**Setting the maximum zone-centre vibration frequency of LaPb3 (Cu3Au type) by varying the share of Pb replaced by Sn**

Using PBEsol in VASP, we search for the share of Pb replaced by Sn at which the maximum zone-centre vibration frequency of LaPb3 (Cu3Au type) equals 148.4 cm⁻¹, give or take 1.0 cm⁻¹. Calculations are available only at 0, 33.3, 66.7 and 100 %, so the answer has to be one of these settings.

The search opens with a run at 66.7 %, which gives 139.8 cm⁻¹. The value is below the target. With only one point we cannot tell the direction, so we try 33.3 % as well, which gives 128.9 cm⁻¹. Fitting a straight line to the last two runs puts the target at about 93 %. We take 100 %, as close as we can get, and find 147.8 cm⁻¹. We have thus reached 148.4 cm⁻¹ within the tolerance, and the search finishes here.